NiPt7 (P2/m): strain normal to the plane against biaxial strain in the (001) plane

Runs in VASP with PBEsol are used to find the biaxial strain in the (001) plane at which the strain normal to the plane of NiPt7 (P2/m) comes to -1.910 %, to within 0.200 %. The choice is restricted to -2, -1, +1 and +2 %.

First run at +1 %: the result is -1.025 %. The value so far is too high. Since a crystal that is stretched in a plane usually gets thinner across it, the next setting is +2 %, on the side this points to. It gives -2.028 %. This is close enough, and the search ends. Interpolated between runs, the value would be exactly -1.910 % at about +1.88 %.